### A prescribed mean nearest-neighbour distance for Cd3SeS2 (P3m1) and the strain along [0001] under uniaxial stress required to reach it

It is asked at which strain along [0001] under uniaxial stress the mean nearest-neighbour distance of Cd3SeS2 (P3m1) reaches 2.5540 Å, within 0.0008 Å. The question is answered by calculations with PBEsol in VASP 6.6.1. The settings open to calculation are restricted to -1, 0, +1 and +2 %.

The first run, at +2 %, gives 2.5591 Å. Because the current result is too high and stretching a crystal usually moves its atoms apart, the search proceeds to +1 %. The value found there is 2.5536 Å. This value lies within the tolerance of the target, so the search is concluded after two runs.